Calculations with the unnamed code at the PBE level are used to find the biaxial strain in the (001) plane at which Na4LiF5 (I4/mmm) has a minimum direct gap of 6.325 eV ± 0.020 eV. No runs are provided outside the set -2, -1, 0, +1 and +2 %.

Run 1: +1 %, result 6.016 eV.
Below target, direction unknown. Next run at +2 %: 5.916 eV.
From the last two points, a straight line predicts the target at about −2.1 %. Running at −2 %, the nearest available value, gives 6.318 eV.
This value meets the target within the tolerance, and the search is finished after three runs.

Each run is given below, in the sequence in which it was carried out.

| strain (%) | minimum direct gap (eV) |
|---|---|
| 1 | 6.016 |
| 2 | 5.916 |
| −2 | 6.318 |